**Matching a wanted density within crystals that contain carbon**

Among 10 crystals that contain carbon, one with a density of 5.0 g/cm³ (tolerance 0.2 g/cm³) is sought. Each candidate is calculated separately, rVV10 in the unnamed plane-wave code.

Known mean atomic mass of each candidate:

```
candidate             mean atomic mass (u)
Si4Ge4Pb3C3 (R3m)                       76
PtSiSnC (P3m1)                          88
Ti2CCl2 (P-3m1)                         36
CuH12C4Br2N20 (P4nc)                    14
TeH5C9ClO (P-1)                         17
TaSiSnC (P3m1)                          85
ZnCdC2N4 (R-3m)                         32
H2SeC6S2I2 (P-1)                        36
B2TeC (R3m)                             40
H2C9S2N2Cl2 (P-1)                       16
```

Earlier results for crystals that contain carbon show that those with a higher mean atomic mass mostly have a higher density. This guides the choice of the next candidate. Run 1, H2C9S2N2Cl2: 2.0 g/cm³. The result is too low. Moving to a higher mean atomic mass, B2TeC at 40 u gives 5.1 g/cm³. That is within the tolerance around the target of 5.0 g/cm³, so this crystal is the answer. The search took two runs.